# A search among crystals of space group P3m1 for a given elastic constant C33: progress report

We are looking for a crystal among 11 crystals of space group P3m1 whose elastic constant C33 is 251 GPa, to within 6 GPa. Each candidate is calculated with r2SCAN+rVV10 in VASP, one after the other. Below are the values of mean nearest-neighbour distance for all candidates, as obtained in earlier calculations.

| candidate | mean nearest-neighbour distance (Å) |
|---|---|
| Al3AsP2 | 2.378 |
| MgCdHgSe3 | 2.610 |
| Cd4Se3S | 2.605 |
| PtSnS4 | 2.476 |
| Ga3AsP2 | 2.367 |
| In3AsP2 | 2.561 |
| TiSnSe4 | 2.635 |
| Hf2Se3S | 2.623 |
| AlGa2SbP2 | 2.401 |
| PtSnSe2S2 | 2.535 |
| Al3P2N | 2.126 |

Earlier results for crystals of space group P3m1 show that those with a larger mean nearest-neighbour distance mostly have a lower elastic constant C33. We use this to guide the choice of candidates.

For the first candidate, Cd4Se3S, the result is 86 GPa. This falls short of the target. A candidate with a smaller mean nearest-neighbour distance is needed, and Ga3AsP2, with a mean nearest-neighbour distance of 2.367 Å, gives 176 GPa. A linear estimate from the two most recent results gives a mean nearest-neighbour distance of about 2.169 Å. The nearest remaining crystal is Al3P2N, with 2.126 Å, and it gives 255 GPa. This is within the tolerance, so this crystal is the one sought.